**Finding the share of Zn replaced by Sb at which ZnS (wurtzite) reaches a set lattice parameter c**

Sought is the share of Zn replaced by Sb that brings the lattice parameter c of ZnS (wurtzite) to 6.5092 Å, to within 0.0300 Å, as calculated with CHGNet 0.3.0 in the chgnet package. At settings other than 0, 5.56, 12.5 and 25 %, no runs are possible.

The first run, at 5.56 %, gives 6.4002 Å. The result lies below the target. To find the direction, a second run is made at 25 %: 6.9910 Å. With the target between the results at 5.56 % and 25 %, a setting in between, 12.5 %, gives 6.5202 Å. Since this lies within the tolerance of the target value, no further runs are needed.

Below is a summary of all runs, kept in the order in which they were performed.

| share replaced (%) | c (Å) |
|---|---|
| 5.56 | 6.4002 |
| 25 | 6.9910 |
| 12.5 | 6.5202 |